**In search of the right strain along [0001] under uniaxial stress: the mean nearest-neighbour distance of Si3Ge (R3m)**

My question here is simple: what strain along [0001] under uniaxial stress brings the mean nearest-neighbour distance of Si3Ge (R3m) to 2.3783 Å, give or take 0.0020 Å? To find out, I ran Tersoff calculations in LAMMPS 22 Jul 2025. I could only run the calculations at -2.4, -1.2, 0, +1.2 and +2.4 %, so the answer has to come from those settings.

At 0 %, the result is 2.3623 Å.

So far the value was too low. It is well established that stretching a crystal usually moves its atoms apart, so the next setting to try was +1.2 %, and it gave 2.3718 Å.

A straight line through the last two runs reaches the target at about +2.0 %. The nearest setting available is +2.4 %, and it gives 2.3783 Å.

That result lies within the tolerance, so three runs were all it took.

The table below lists every run I have just described, in the order in which I carried them out.

\begin{tabular}{lr}
\hline
strain (\%) & mean nearest-neighbour distance (Å) \\
\hline
0 & 2.3623 \\
1.2 & 2.3718 \\
2.4 & 2.3783 \\
\hline
\end{tabular}